## Search among crystals of space group R-3m for a wanted effective hole mass

This search went through 12 crystals of space group R-3m to find one with an effective hole mass of 0.651 mₑ, within 0.020 mₑ, with the effective hole mass obtained for each candidate in turn from GLLB-SC calculations in GPAW 26.7.0. The crystal structures had been relaxed beforehand with r2SCAN.

Before the search began, we collected the band gap of each candidate from earlier calculations, as shown in the table.

```
candidate  band gap (eV)
HfZnN2             3.101
CaAs2C             1.129
ZnSiN2             3.954
MgCN2              6.243
TlBiS2             1.267
Hf5GeN8            1.951
HfGe5N8            1.996
SrMgTe2            3.448
YTlS2              2.818
B6Sb               2.917
B6P                3.574
TlBiSe2            0.795
```

The choice of the next candidate followed earlier results for crystals of space group R-3m, in which a larger band gap was mostly accompanied by a larger effective hole mass.

1. The first candidate was TlBiS2, whose effective hole mass came out at 0.280 mₑ.
2. That was too low, so a crystal with a larger band gap came next: YTlS2, whose band gap was 2.818 eV. It gave 0.384 mₑ.
3. Since the value was too low, the next candidate had a larger band gap. This was ZnSiN2, with a band gap of 3.954 eV, and it gave 0.670 mₑ.

This crystal met the requirement, and no further candidates were checked.